## Pressure as a control on the minimum direct gap of NbBiO4 (Cmmm)

For NbBiO4 (Cmmm), the goal is a minimum direct gap of 1.97 eV within 0.02 eV, and the pressure that gives it is sought through HSE03 calculations in the unnamed plane-wave code. The crystal structures had been relaxed with PBEsol before these calculations. The available settings were limited to 0, 4, 8, 12 and 16 GPa.

The search begins at 0 GPa, with a result of 2.18 eV. With the first setting already at the limit of the range and its result too high, every remaining candidate lies on one side. Next in line is 8 GPa, with a result of 1.96 eV. That result lies close enough to 1.97 eV, so no further run is needed. Interpolation between the runs puts the setting for exactly 1.97 eV at about 7.64 GPa.